Which of 9 crystals of space group Pmmm has a transverse speed of sound of 2.57 km/s, within 0.04 km/s? We calculate the transverse speed of sound with PET-OMat-S in UPET 0.3.1, one candidate at a time.

From earlier calculations, we already know the volume per atom of each candidate. The table below lists these values.

\begin{tabular}{lr}
\hline
candidate & volume per atom (Å³) \\
\hline
Zr2NbMoB8 & 9.7 \\
Fe2Co3Ni3 & 11.0 \\
Ta3VSi4 & 15.3 \\
MnPd2Ru & 14.6 \\
FeNi2Pt & 12.4 \\
Ti6NbCu4Mo & 15.3 \\
TiIrSi2 & 13.9 \\
Ta3As5 & 17.2 \\
Fe2Ni2Pt3Ir & 13.5 \\
\hline
\end{tabular}

Earlier results show that, for crystals of space group Pmmm, the transverse speed of sound is mostly lower where the volume per atom is larger. This is the rule we use to pick candidates. First up is Fe2Co3Ni3. Its transverse speed of sound is 3.16 km/s. That is too high, so next we take a crystal with a larger volume per atom: FeNi2Pt, whose volume per atom is 12.4 Å³. It gives 2.55 km/s. With that, this crystal meets the target of 2.57 km/s, and no further candidates need checking.